Which of 8 sheets that contain sulfur has an electron affinity of 4.1 eV, within 0.1 eV? The electron affinity is calculated for one candidate at a time with PBE in Quantum ESPRESSO. The crystal structures had been relaxed with PBE+D3(BJ) before these calculations.

The band gap of each candidate is known from earlier calculations and is listed in the following table.

| candidate | form | band gap (eV) |
|---|---|---|
| MoSeS | 2 layers | 1.21 |
| Hf2TiS6 | 2 layers | 0.52 |
| Hf3Te2SeS3 | single layer | 0.16 |
| PtS2 | 2 layers | 0.78 |
| HfSeS | single layer | 0.78 |
| HfS2 | 2 layers | 1.20 |
| MoS2 | turned 180°, S over S | 1.54 |
| WS2 | single layer | 1.92 |

For sheets that contain sulfur, earlier results indicate that the electron affinity is mostly smaller when the band gap is larger. The search makes use of this.

A first calculation for Hf2TiS6 yields 5.6 eV. Since the result is too high, the next candidate should have a larger band gap. We choose MoS2, with 1.54 eV, and obtain 4.1 eV. This crystal is therefore the one that was sought, and the search ends after two runs.